### Selection of crystals of three elements with a given minimum direct gap

Using HSE06 in VASP 6.6.1, the minimum direct gap of 11 crystals of three elements is calculated one candidate at a time until one lies within 0.100 eV of 1.993 eV. The table below lists the formation energy of each candidate from earlier calculations.

```
candidate              formation energy (eV/atom)
LaAuTe2 (Pnnm)                              -1.16
AgInTe2 (I-42d)                             -0.42
CaHfN2 (P4/nmm)                             -1.53
Mg2V2O7 (C2/m)                              -2.67
ZnSnO3 (Amm2)                               -1.39
TaIrSn (half-Heusler)                       -0.73
HgPbTe2 (P-4m2)                             -0.22
Al2BP3 (Imm2)                               -0.48
Li4NF (R-3m)                                -1.20
Sn2Bi2O7 (Fd-3m)                            -1.47
YGaN2 (R-3m)                                -0.89
```

The choice is guided by earlier results for crystals of three elements, in which a higher formation energy mostly coincides with a smaller minimum direct gap. Starting with Sn2Bi2O7, the result is 4.242 eV. Above the target, the search moves to a higher formation energy and takes HgPbTe2 (-0.22 eV/atom). This gives 1.354 eV. From a straight line through the two latest results, the target corresponds to a formation energy of roughly -0.50 eV/atom. Among the remaining crystals, Al2BP3 (-0.48 eV/atom) is closest. Its result is 1.902 eV. This crystal satisfies the tolerance and is the one looked for, and the search concludes after three runs.